## Effect of share of Se replaced by S on the Debye temperature of Ga2TeSe2 (I4_1md)

At which share of Se replaced by S does the Debye temperature of Ga2TeSe2 (I4_1md) reach 256.33 K, within 2.00 K? Calculations with r2SCAN in VASP answer this question. For this search, the permitted settings are 0, 25, 50, 75 and 100 % and no others.

The first run, at 50 %, gives 233.92 K. The result falls short of the target. To find which way to move, a second run is made at 75 %, with 241.17 K. Moving further in the same direction, to 100 %, yields 256.94 K. With 256.94 K at 100 %, the target of 256.33 K is met after three runs. Between the runs, interpolation gives about 99.0 % for exactly 256.33 K.